### A target minimum direct gap among crystals that contain aluminium

Among 15 crystals that contain aluminium, we look for one with a minimum direct gap of 0.557 eV within 0.070 eV. LDA calculations in CP2K handle one candidate after the other.

Earlier calculations supply these values of the formation energy for the candidates:

```
candidate             formation energy (eV/atom)
AlGa3Sb4 (Cm)                            -0.1502
AlAgSeS (I2_12_12_1)                     -0.7308
AlInS3 (R32)                             -0.9528
AlGaInP3 (P3m1)                          -0.3992
Al2SbAs (P-4m2)                          -0.3158
Al2O3 (R3m)                              -3.2817
YAl3In2N6 (Cm)                           -1.1749
Al3BiAsP (Imm2)                          -0.3071
Al2TeSe (P6_3mc)                         -0.5118
HgAl2Se4 (I-4)                           -0.7038
YAl2GaN4 (P3m1)                          -1.3947
AlGa4P5 (I-4m2)                          -0.4673
Al2In2SbP3 (Amm2)                        -0.2944
YAl2Ga2InP6 (Cm)                         -0.4855
Al5Sb4As (R3m)                           -0.2358
```

This trend holds for crystals that contain aluminium in earlier results: as the formation energy gets higher, the minimum direct gap mostly gets smaller. It guides which candidate comes next.

We start with Al3BiAsP, whose minimum direct gap comes out as 0.805 eV. Since the value is too high, we move to a higher formation energy and calculate Al5Sb4As (-0.2358 eV/atom), which yields 0.538 eV. This is the crystal the search looks for, so the search stops.